# Tuning the volume per atom of Nb2WMo3 (Cmm2) by biaxial strain in the (001) plane

This entry determines, by PBE calculations in VASP 6.6.1, the biaxial strain in the (001) plane at which Nb2WMo3 (Cmm2) attains a volume per atom of 16.178 Å³ within 0.030 Å³. I can only run calculations at the following settings: -3, -2, -1 and 0 %.

I start at 0 % and obtain 16.516 Å³.

So far the result is too high. It is known that stretching a crystal usually gives it more volume. This points me to -2 %, and that run gives 16.185 Å³.

With 16.185 Å³ at -2 %, the target of 16.178 Å³ is met. The search took two runs.